Among 11 crystals that contain cobalt we look for a crystal whose maximum zone-centre phonon frequency without LO shift is 295 cm⁻¹ to within 20 cm⁻¹. Each candidate is calculated separately with PET-OMat-S, using UPET 0.3.1. The search is guided by the mean atomic mass, which is known for all candidates:

| candidate | mean atomic mass (u) |
|---|---|
| FeCo2Ni (R-3m) | 58.1 |
| InCo2 (P6_3/mmc) | 77.6 |
| CeCoRu (Imma) | 100.0 |
| Co3Pt2Re3 (P-6m2) | 140.7 |
| CoNi2B3 (Amm2) | 34.8 |
| ZnCo3N (Pm-3m) | 51.2 |
| SrCoGe2O6 (C2/c) | 38.8 |
| Co4PdPt (R-3m) | 89.5 |
| MnFeCo3Pt3 (R-3m) | 109.1 |
| FeCoNi2 (R-3m) | 58.0 |
| CoNi3PdPt3 (Pmm2) | 115.8 |

For crystals that contain cobalt, earlier results suggest that a higher mean atomic mass usually comes with a lower maximum zone-centre phonon frequency without LO shift, so the choice follows that trend.

For FeCo2Ni, chosen first, the result is 274 cm⁻¹.

A candidate with a lower mean atomic mass should bring the value up. The next one is FeCoNi2, whose mean atomic mass is 58.0 u, and it gives 284 cm⁻¹.

This crystal is the one sought, and the search ends.